Target maximum zone-centre phonon frequency without LO shift for HgS (P6_3mc): scan of biaxial strain in the (0001) plane

Which biaxial strain in the (0001) plane gives HgS (P6_3mc) a maximum zone-centre phonon frequency without LO shift of 281.1 cm⁻¹ within 0.5 cm⁻¹? Runs with PBEsol in VASP answer this. The available settings are limited to 0, +0.75, +1.5 and +2.25 %.

The first run, at 0 %, gives 284.4 cm⁻¹.
The first run used the extreme setting, and its value was too high, so only settings on one side remain. Next is +0.75 %, giving 281.0 cm⁻¹.
The search is complete after two runs, as this result lies within tolerance.
Interpolating between runs gives about +0.728 % for exactly 281.1 cm⁻¹.